Finding the strain along [100] under uniaxial stress at which AgW2 (Fmmm) reaches a target Fermi velocity

Here the strain along [100] under uniaxial stress is varied until the Fermi velocity of AgW2 (Fmmm) comes to 4.83 ×10⁵ m/s, allowing 0.01 ×10⁵ m/s either way. Each run is a PBE+SOC calculation in VASP. The atomic positions and cell shapes were taken from a prior PBE relaxation. The set of settings is fixed at -1.5, -0.75, 0, +0.75 and +1.5 %, and runs outside that set are not possible.

I started at 0 %, which gives 4.73 ×10⁵ m/s.

Too low so far. To see which way the value moves, a second run at -0.75 % is needed, and it gives 4.68 ×10⁵ m/s.

Drawing a straight line through the last two points puts the target near +1.50 %. I used +1.5 %, the closest available setting, and got 4.84 ×10⁵ m/s.

This result is close enough to 4.83 ×10⁵ m/s, and the search ends after three runs.